The task was to identify, among 11 crystals that contain tantalum, a crystal with a formation energy of -0.4852 eV/atom ± 0.0800 eV/atom. I calculated candidates one by one using PBEsol in Quantum ESPRESSO.

From earlier calculations I already have the mean nearest-neighbour distance for every candidate, as shown in the following table.

| candidate | structure | mean nearest-neighbour distance (Å) |
|---|---|---|
| Ti3TaSi4 | Pmmm | 2.5854 |
| TaCu2AgSe4 | P-42m | 2.4444 |
| TaNbV2S8 | Immm | 2.3271 |
| TiTaN2 | Imm2 | 2.1687 |
| TiTaAl2 | Pmmm | 2.7885 |
| TaNbP2 | P3m1 | 2.3992 |
| TaNbVCN2 | Pm | 2.0520 |
| Ba2LaTaO6 | P4/mmm | 2.2651 |
| Ta2Cd2O7 | Fd-3m | 2.0436 |
| HfTa2Nb2C5 | Cm | 2.2213 |
| CaTaNO2 | P4mm | 2.0225 |

Earlier results for crystals that contain tantalum link the two properties: a larger mean nearest-neighbour distance mostly means a higher formation energy. I pick the candidate accordingly.

Starting candidate: Ta2Cd2O7, result -2.2935 eV/atom. Since the value falls short of the target, I took TaCu2AgSe4, whose mean nearest-neighbour distance is larger at 2.4444 Å. The result was -0.4489 eV/atom. With this result inside the tolerance, I have found the crystal, after two runs.